Our target is a formation energy of -2.594 eV/atom, with a tolerance of 0.030 eV/atom, somewhere among 8 crystals of space group Amm2 that contain oxygen. We calculate the candidates one by one with PW91 in SIESTA. Earlier calculations have already provided the volume per atom of these candidates. They are listed here.

```
candidate    volume per atom (Å³)
CaTi2PbSO5                 15.133
TaNbV2O10                  15.847
Ca2Ti2SO5                  14.325
Ti2Pb2SO5                  15.864
La4Se3S2O2                 25.782
HfTiPb2O6                  13.778
BaTiO3                     13.370
Sr3ZrHfSnO9                14.317
```

For crystals of space group Amm2 that contain oxygen, earlier results suggest that the formation energy is mostly higher when the volume per atom is larger. The choice of candidates follows this trend.

1. First up is La4Se3S2O2, with a result of -2.219 eV/atom.
2. Since the value is too high, we pick Ti2Pb2SO5, whose volume per atom is smaller at 15.864 Å³. The calculation gives -2.189 eV/atom.
3. The result for Ti2Pb2SO5 moved away from the target, against the rule of thumb, so the volume per atom is not all that counts. The search goes on. Since the value is too high, we pick BaTiO3, whose volume per atom is smaller at 13.370 Å³. The calculation gives -3.313 eV/atom.
4. A straight line through the last two results puts the target at a volume per atom of about 14.965 Å³. Of the candidates left, CaTi2PbSO5 comes nearest (15.133 Å³), and it gives -2.598 eV/atom.

Its result is within the tolerance, so the search stops here with this crystal as the answer.